GaIn3N4 (Pm): locating the biaxial strain in the (001) plane that yields a chosen mean nearest-neighbour distance

Using PBE in ABINIT 10.8.3, runs on GaIn3N4 (Pm) are made at several values of biaxial strain in the (001) plane until the mean nearest-neighbour distance comes to 2.093 Å, within 0.002 Å. It should be recorded that runs were possible at -2, -1, 0, +1 and +2 % and at no other settings.

Starting at +1 %, the calculation yielded 2.085 Å.

The present result is too low, and because stretching a crystal usually moves its atoms apart, the appropriate side of the range is clear. The next run, at +2 %, returned 2.092 Å. The target is thus met within the tolerance, and the search concludes.